BP (zinc blende): shear strain ε_xy required for a target energy above the undeformed crystal

Runs with PBE in the unnamed code are used to locate the shear strain ε_xy at which the energy above the undeformed crystal of BP (zinc blende) equals 3.5 meV/atom, within 0.3 meV/atom. Only the following settings are open for runs: +0.29, +0.57, +0.86, +1.14 and +1.43 %.

Initial setting +0.57 %. Result: 0.9 meV/atom. Value too low at this point. Because the energy rises as the crystal is deformed further, the correction points toward +1.14 %. Run at +1.14 %: 3.5 meV/atom. Search complete after two runs: +1.14 %, with 3.5 meV/atom.